We look for the biaxial strain in the (001) plane at which W2MoO9 (Cmmm) has a mean nearest-neighbour distance of 1.920 Å, within 0.001 Å. All runs use PBEsol in Quantum ESPRESSO. At present, runs can be done only at 0, +1, +2 and +3 %.

Run 1 at +1 % gives 1.907 Å. So far the result is too low, and stretching a crystal usually moves its atoms apart. The search therefore moves to +2 %, giving 1.913 Å. The last two runs, joined by a straight line, point to about +3.2 %. The nearest setting available is +3 %, which gives 1.920 Å. This is close enough to the target, and the search ends after three runs.